**The lattice parameter a of NbN (rock salt) as a function of pressure**

Calculations with PBE, run in CP2K 2026.2, were set up to find the pressure at which the lattice parameter a of NbN (rock salt) reached 4.4090 Å, give or take 0.0040 Å. Only a fixed set of settings was available for the simulations: 0, 4, 8 and 12 GPa.

The first run, at 4 GPa, gave 4.4163 Å.

With the current value too high, the search drew on a basic fact: pressure usually shortens the lattice parameters. Following it, the next run was made at 8 GPa and gave 4.3985 Å. No setting hit the mark. The neighbours 4 GPa and 8 GPa bracketed 4.4090 Å, yet both missed by more than the tolerance allowed. Of the two, 4 GPa came closest, with 4.4163 Å, and a straight line through both results crossed the target near 5.6 GPa.